For Hf2GeO6 (C2), the minimum direct gap depends on the biaxial strain in the (100) plane. Runs with HSE06@PBE in GPAW find the biaxial strain in the (100) plane that gives 6.002 eV, within 0.006 eV. These calculations start from structures relaxed with another method, PBE. The available settings are 0, +1.2, +2.4 and +3.6 %. No other setting can be run.

First run at 0 %. Result: 6.119 eV. The first run used a setting at one end of the range. Its value was too high. Only settings on one side remain. The next run uses +2.4 %. It gives 6.071 eV.

The step helped, but more is needed. At +3.6 %, the run gives 6.005 eV. This lies within the tolerance. The search is complete after three runs.

All runs described above are given below, in order.

```
strain (%)	minimum direct gap (eV)
0	6.119
2.4	6.071
3.6	6.005
```